To find out which biaxial strain in the (0001) plane gives LiTaO3 (R3c) a volume per atom of 10.50 Å³, within 0.03 Å³, we carry out a series of PBEsol calculations in the unnamed code. Calculations are available only at the following settings: -1.2, 0, +1.2 and +2.4 %.

We begin at -1.2 % and obtain 10.33 Å³. The value so far is too low. Since stretching a crystal usually gives it more volume, the next setting to try is +1.2 %, which gives 10.68 Å³. From a linear estimate based on the last two runs, the target should be reached near 0.0 %. The closest setting we can use is 0 %, and it yields 10.50 Å³. That is close enough to the target of 10.50 Å³, and the search stops.